Calculations with EDIP in LAMMPS were used to determine the biaxial strain in the (0001) plane at which SiC (R3m) attains a volume per atom of 10.530 Å³, within 0.010 Å³. Within this study, runs can be made at 0, +0.5, +1 and +1.5 % and at no other setting.

Starting from 0 %, we obtain 10.377 Å³. At this stage the result was too low. It is known that stretching a crystal usually gives it more volume, so +1 % was chosen next, giving 10.531 Å³. Since this result is within the tolerance, no further runs were needed. In total, the search took two runs.